A search through crystals of two elements for a wanted minimum optical phonon frequency

Which of 14 crystals of two elements has a minimum optical phonon frequency of 180.61 cm⁻¹, within 7.00 cm⁻¹? To answer this, the minimum optical phonon frequency was calculated one candidate at a time using LDA in VASP.

For each of the candidates, the volume per atom had already been calculated previously, and the values are listed below.

```
candidate          volume per atom (Å³)
SiGe2 (P3m1)                      21.58
CeB6 (Pm-3m)                       9.58
Na3Pb2 (C2/m)                     28.57
WGe2 (I4/mmm)                     14.77
TiAg (P4/nmm)                     16.02
Ag2Au (CdI2 type)                 16.24
IrSn2 (fluorite)                  20.97
Ti2O3 (R-3c)                       9.95
GaSb (wurtzite)                   27.77
WSe2 (P6_3/mmc)                   19.60
TaS (NiAs type)                   14.80
Ga2S3 (Imm2)                      20.37
RhSn (NiAs type)                  18.37
SiO2 (fluorite)                    7.69
```

Previous results for crystals of two elements reveal a tendency for a larger volume per atom to accompany a lower minimum optical phonon frequency, and the candidates were chosen with this in mind.

The first candidate is Ga2S3, whose minimum optical phonon frequency comes out as 79.62 cm⁻¹. The result is too low, which points to a smaller volume per atom. The next candidate is therefore TaS, with a volume per atom of 14.80 Å³, and it gives 108.94 cm⁻¹. Because the last result is too low, CeB6 was taken next, as its volume per atom of 9.58 Å³ is smaller, and the calculation gives 184.85 cm⁻¹. As this falls within the allowed deviation from 180.61 cm⁻¹, this crystal is the one that was sought, and the search stopped here.